Among 11 crystals of space group P4/mmm that contain nitrogen, a crystal with a Young's modulus of 221.68 GPa ± 10.00 GPa is sought. Candidates are calculated one after another using UPET at the PET-OMat-S level. For each candidate, the formation energy has been obtained in earlier calculations. These values are listed here.

| candidate | formation energy (eV/atom) |
|---|---|
| TiMoCN | −0.6532 |
| Mn6Ga2CN | −0.2622 |
| Zr2CN | −1.4167 |
| TaMoN2 | −0.5521 |
| Mg6Zn2AlN | 0.1817 |
| Al3InN4 | −0.7112 |
| Na2PbPN | 0.2832 |
| Na2AgN | 0.1757 |
| YGaN2 | −0.6970 |
| Zr2AsN | −0.9128 |
| ZrVN2 | −1.3203 |

In earlier results for crystals of space group P4/mmm that contain nitrogen, the formation energy and the Young's modulus mostly move in opposite directions: a higher formation energy goes with a lower Young's modulus. This trend is used in selecting the next candidate.

Zr2CN was calculated first and yielded 390.31 GPa. To bring the value down, the search moved to a higher formation energy: TiMoCN, with −0.6532 eV/atom, gave 322.52 GPa. As the last result is too high, Mn6Ga2CN, with a higher formation energy (−0.2622 eV/atom), was calculated next and gave 197.40 GPa. As the last result is too low, TaMoN2, with a lower formation energy (−0.5521 eV/atom), was calculated next and gave 230.82 GPa. With this result inside the tolerance, the search among the crystals was concluded after four runs.